This search goes through 14 crystals that contain silicon to find one with a shortest interatomic distance of 1.88 Å, within 0.06 Å. The shortest interatomic distance is calculated with PBEsol in the unnamed code, one candidate at a time.

We already know the mean atomic mass of all candidates. It is listed below.

| candidate | mean atomic mass (u) |
|---|---|
| ZrSiO4 (I4_1/amd) | 30.55 |
| WSi2 (P6_222) | 80.00 |
| SiS2 (Ibam) | 30.74 |
| TiSi2 (Fddd) | 34.68 |
| SiO2 (P6_322) | 20.03 |
| ScSi (Cmcm) | 36.52 |
| Cu3Si (P6_3/mmc) | 54.68 |
| SiC (wurtzite) | 20.05 |
| HfSi2 (fluorite) | 78.22 |
| RuSi (P2_13) | 64.58 |
| La5Si3 (P6_3/mcm) | 97.35 |
| SiC (P6_3mc) | 20.05 |
| V5Si3 (I4/mcm) | 42.37 |
| Sr2Si (P6_3/mmc) | 67.78 |

Earlier results for crystals that contain silicon show that those with a higher mean atomic mass mostly have a larger shortest interatomic distance. We can use this to guide the choice.

Starting with Cu3Si, the calculation yields 2.51 Å. That is too high, so next is a crystal with a lower mean atomic mass: SiC (wurtzite), at 20.05 u. It gives 1.88 Å. This is the crystal we were looking for, so the search is finished.